Bi (R-3m): lattice parameter c against share of Bi replaced by Sb

At which share of Bi replaced by Sb does the lattice parameter c of Bi (R-3m) reach 12.4339 Å, within 0.0200 Å? Calculations with r2SCAN in VASP answer this. We can run the calculation at 0, 12.5, 50, 87.5 and 100 % only.

The first run is at 100 %. It gives 11.6245 Å. Run one used an end setting and came out too low. That leaves settings on one side only. Next is 50 %, which gives 12.0318 Å.

A linear estimate from the last two runs gives about 1 %. The closest setting we can use is 0 %. The result is 12.4340 Å. The value lies within the tolerance, so we stop.